# Searching among crystals that contain germanium for a chosen band gap

Our question is which of 11 crystals that contain germanium has a band gap of 1.743 eV, allowing a tolerance of 0.100 eV. We calculate the band gap with PBE0 in PySCF, one candidate after another. Before these calculations, the crystal structures had already been relaxed with a different method, PBE.

To guide the search, we use the mean atomic mass, which is already known for every candidate and is listed in the following table.

| candidate | mean atomic mass (u) |
|---|---|
| TiGeO4 (Cmmm) | 31 |
| SiGe4Sn (P3m1) | 73 |
| Si3Ge5 (P3m1) | 56 |
| HfGeO4 (Cmmm) | 53 |
| SiGe3 (P-4m2) | 61 |
| Si3GeC4 (P-43m) | 26 |
| GePb3Se4 (P4/mmm) | 126 |
| GeSiC2 (P-4m2) | 31 |
| SiGe (Pnma) | 50 |
| GeSnO4 (F-43m) | 43 |
| SiGe4C3 (P-43m) | 44 |

Earlier results for crystals that contain germanium show that those with a higher mean atomic mass mostly have a smaller band gap, and we can use this to guide our choice.

For GeSnO4, the first candidate, the result is 4.083 eV.

The result is too high. Following our rule, we turn to SiGe3, which has a higher mean atomic mass of 61 u, and obtain 1.417 eV.

A linear estimate from the last two results gives a mean atomic mass of about 59 u. The closest remaining candidate is Si3Ge5, at 56 u. The result is 1.553 eV.

This is too low, so we next try a crystal with a lower mean atomic mass: HfGeO4, whose mean atomic mass is 53 u. It gives 3.714 eV.

At this point the search has come to an end without a match. Judging from the results so far and the rule that guided the search, the crystal we are looking for should have a mean atomic mass between 53 u and 56 u. However, none of the candidates we have not yet tried falls in that range, so there is nothing left to test. The closest result we obtained was that of Si3Ge5, at 1.553 eV, after four runs in total.